## Finding the pressure that gives K2SiF6 (Fm-3m) a chosen density

Using PBEsol in VASP 6.6.1, we look for the pressure at which K2SiF6 (Fm-3m) reaches a density of 3.276 g/cm³, allowing a deviation of 0.040 g/cm³. The calculations can only be run at the following settings: 0, 3, 6, 9 and 12 GPa.

The search begins at 0 GPa, where the value is 2.782 g/cm³. Our current result is too low. We know from physics that pressure raises the density. This points to 3 GPa as the next setting, and the calculation gives 3.077 g/cm³. A linear estimate based on the last two runs places the target at roughly 5.0 GPa. At 6 GPa, the closest setting we can use, the result is 3.288 g/cm³. The result therefore meets the target of 3.276 g/cm³ within the tolerance, and we end the search.